The question here is which share of Al replaced by Sc gives AlN (P4_2/mnm) a lattice parameter a of 5.4818 Å, within 0.0300 Å. I calculated it with HISS in the unnamed code. Runs are possible at 0, 25, 50, 75 and 100 % and at no other settings.

I started at 25 %, which gives 5.4140 Å. The value is below the target. To see which direction raises it, I ran 50 % next and got 5.5774 Å. Between 25 % and 50 % there is no further setting to try, and neither result is close enough to 5.4818 Å. The nearer of the two is 25 %, at 5.4140 Å. If the result changed linearly between them, the target would be reached near 35 %.